The question is at which strain along [010] under uniaxial stress the band gap of Zn3TeSeS (Cm) reaches 0.895 eV, within 0.006 eV. We answer it with PBEsol+D3(BJ) calculations in VASP. Structural relaxation was done beforehand, with PBE. Each run must use one of the settings -2.4, -1.6, -0.8 and 0 %. Other settings are not available.

Run 1 is made at -1.6 %. Result: 0.819 eV. That is too low. With one run we cannot tell which way to go, so a second run is made at -0.8 %. It gives 0.861 eV.

Drawing a straight line through the last two results, we expect the target near -0.15 %. The closest setting we can use is 0 %. It gives 0.897 eV. The result is within the tolerance, which completes the search. In total we made three runs.